### Change in volume per atom of bismuth-doped crystals: screening for a target value

Task: among 10 bismuth-doped crystals, find one with a change in volume per atom of 3.05 % ± 0.20 %. Candidates are calculated one by one with MACE-MPA-0 in MACE. The table below lists the distance to the site's neighbours for each candidate, as obtained in earlier calculations.

| candidate | crystal structure | defect | mean distance to neighbours (Å) |
|---|---|---|---|
| HfTi2WO8 | Cmm2 | Bi-doped, cell of 24 atoms | 2.308 |
| Li3Zn | Fm-3m | Bi-doped, cell of 32 atoms | 2.895 |
| HfTiSi4 | F222 | Bi-doped, cell of 36 atoms | 2.987 |
| In2S3 | R-3c | Bi-doped, cell of 30 atoms | 2.934 |
| CdHgTeS | Pmm2 | Bi-doped, cell of 32 atoms | 2.909 |
| Zn2Sn3O8 | P6_3mc | Bi-doped, cell of 26 atoms | 2.438 |
| Si3Ge3N8 | Cc | Bi-doped, cell of 28 atoms | 2.153 |
| SiGe2Pb | P-4m2 | Bi-doped, cell of 32 atoms | 2.769 |
| GeSn3O8 | Immm | Bi-doped, cell of 24 atoms | 2.192 |
| ZrCo2Si2 | I4/mmm | Bi-doped, cell of 25 atoms | 3.011 |

In earlier results for bismuth-doped crystals, the change in volume per atom is mostly smaller where the distance to the site's neighbours is larger. This was taken as a guide for the search among bismuth-doped crystals.

1. The search begins with Bi-doped HfTi2WO8, which gives 7.39 %.
2. Too high. Next is Bi-doped Li3Zn, whose distance to the site's neighbours is larger (2.895 Å). Result: 3.15 %.

This result meets the target of 3.05 %, so the crystal sought has been found, after two runs.